Which of the crystals that contain chromium reaches the wanted maximum atomic spin moment

This section follows a search through 9 crystals that contain chromium for a maximum atomic spin moment of 2.58 μB, with a tolerance of 0.05 μB, where each candidate was calculated in turn with PBEsol in Quantum ESPRESSO.

The table below lists the volume per atom of each candidate, as known from earlier calculations.

```
candidate           volume per atom (Å³)
CrGe (P2_13)                       12.99
CrFe4 (C2/m)                       10.95
ZnCrFeCo (F-43m)                   11.97
HfTi2CrN4 (Pmmm)                    9.67
Cr4CdFeS8 (F-43m)                  17.89
CrAgO2 (C2/m)                      11.53
MnCr3Se4 (P2/m)                    17.31
Sr2CrFeSe6 (Fm-3m)                 22.86
Cr2InCuSe6 (R3)                    19.88
```

The choice of candidates was guided by a trend seen earlier for crystals that contain chromium: where the volume per atom is larger, the maximum atomic spin moment is mostly larger as well. MnCr3Se4 is taken first, and its maximum atomic spin moment comes to 3.71 μB. To bring the value down, the search moves to a smaller volume per atom and takes CrFe4 (10.95 Å³), which gives 2.24 μB. From a straight line through the last two results, the target should lie at a volume per atom of about 12.42 Å³. Among the remaining crystals, ZnCrFeCo, at 11.97 Å³, is closest and gives 2.61 μB. This crystal meets the target within the tolerance and ends the search.